### A search for a target density of W3MoSe4S4 (P3m1) by adjusting the biaxial strain in the (0001) plane

The aim is to find the biaxial strain in the (0001) plane at which the density of W3MoSe4S4 (P3m1) reaches 8.85 g/cm³, within 0.02 g/cm³. Calculations with GFN1-xTB in tblite are used to answer this. At settings other than -3, -2, -1 and 0 %, no runs could be done.

At 0 %, the first calculation gives 8.40 g/cm³. Up to this point the value was too low. It is known that stretching a crystal usually lowers its density, so the search moved to −1 % and obtained 8.55 g/cm³. A straight line through the last two runs reaches the target at about −3.0 %. The nearest available setting is −3 %, which gives 8.85 g/cm³. The result lies close enough to 8.85 g/cm³ to count as a match, and the search stopped here.

All of these runs are collected in the following table in the order they were carried out.

| strain (%) | density (g/cm³) |
|---|---|
| 0 | 8.40 |
| −1 | 8.55 |
| −3 | 8.85 |